Which biaxial strain in the (110) plane gives CoRuSiGe (P4mm) a mean nearest-neighbour distance of 2.33 Å, within 0.01 Å? Calculations with LDA, carried out in SIESTA 5.4.2, settle this. No settings other than -3, -2, -1 and 0 % can be run.

The first setting tried is 0 %. It gives 2.35 Å.

So far the value is too high. The relevant fact is that stretching a crystal usually moves its atoms apart. Accordingly, -2 % is tried next. Its result is 2.31 Å.

A linear estimate from the last two results points to about -1.0 %. The closest setting that can be used is -1 %. It yields 2.33 Å.

This result is within the tolerance. No further run is needed.